### Biaxial strain in the (001) plane needed to reach a target in-plane stress in CuPd3 (Cmmm)

We look for the biaxial strain in the (001) plane at which the in-plane stress of CuPd3 (Cmmm) equals -5.110 GPa, allowing a tolerance of 0.500 GPa. The answer comes from calculations with PBEsol in VASP. The data set covers the settings -1.6, -0.8, +0.8 and +1.6 % and no others.

A first calculation at +1.6 % yields 4.948 GPa. The value so far is too high. Since more stretching needs more tensile stress, the next setting to try is -0.8 %, which gives -2.494 GPa. From the last two runs, a linear estimate places the target at roughly -1.64 %. The next run is at -1.6 %, the closest available setting, and yields -4.876 GPa. The value is within the tolerance, which completes the search after three runs.